Using r2SCAN+D3(BJ) in the unnamed code, we look for the biaxial strain in the (001) plane that brings the minimum optical phonon frequency of GeN2 (Pa-3) to 228.9 cm⁻¹, within 0.5 cm⁻¹. Keep in mind, though, that runs are possible at 0, +0.5, +1 and +1.5 % and nowhere in between.

We start at +1 %, which gives 222.7 cm⁻¹. The value falls short, and with only one point we don't know which way to go. A second run at 0 % gives 228.9 cm⁻¹. This lands close enough to 228.9 cm⁻¹, so we are done after two runs.